## Al3InO6 (R32): adjusting biaxial strain in the (0001) plane to reach a set minimum direct gap

Runs with PBE+D3 in VASP 6.6.1 search for the biaxial strain in the (0001) plane that brings the minimum direct gap of Al3InO6 (R32) to 3.5 eV, within 0.1 eV. Geometries were taken from PBEsol relaxations done before these calculations. At -2, -1, 0, +1 and +2 % a run is possible, and at no other setting.

At 0 %, the first result is 3.8 eV. Too high so far. With a single point the direction is unknown, so +1 % is tried next, giving 3.7 eV. The last two results, joined by a straight line, point to about +3.0 %. At +2 %, the closest setting, the value is 3.5 eV. Close enough to 3.5 eV. The search stops after three runs.